Picking one of the crystals of three elements by its formation energy

The search covers 12 crystals of three elements, looking for a formation energy of -2.889 eV/atom within 0.100 eV/atom. I calculated the formation energy for one candidate at a time, with PBE+U in VASP.

The mean atomic mass of every candidate was known beforehand. Here it is:

| candidate | structure | mean atomic mass (u) |
|---|---|---|
| Zn2FeF6 | P4_2/mnm | 33.4 |
| EuIn4Pd | Cmcm | 119.6 |
| EuV6Sn6 | P6/mmm | 90.0 |
| BaFe2F8 | I422 | 36.5 |
| Sr6V5O15 | P1 | 39.2 |
| VPd2O4 | P4_2/mbc | 46.8 |
| ScCoF5 | Cmcm | 28.4 |
| Gd3NCl6 | P-1 | 69.8 |
| LaFe7O12 | Im-3 | 36.1 |
| Ni3MoF12 | I4/mmm | 31.3 |
| Eu3Au3Sb4 | I-43d | 153.4 |
| Co2Re2O7 | R-3m | 54.8 |

A helpful pattern from earlier work on crystals of three elements is that those with a higher mean atomic mass mostly have a higher formation energy. We can use that to decide which candidate to try. I started with EuV6Sn6, which gives -0.134 eV/atom. The value is too high. Going to a lower mean atomic mass leads to ScCoF5 at 28.4 u, which gives -3.366 eV/atom. A straight line through the last two results puts the target at a mean atomic mass of about 37.5 u. Of the crystals left, BaFe2F8 comes nearest (36.5 u), and it gives -2.918 eV/atom. This crystal is the answer, since its result is within the tolerance of the target.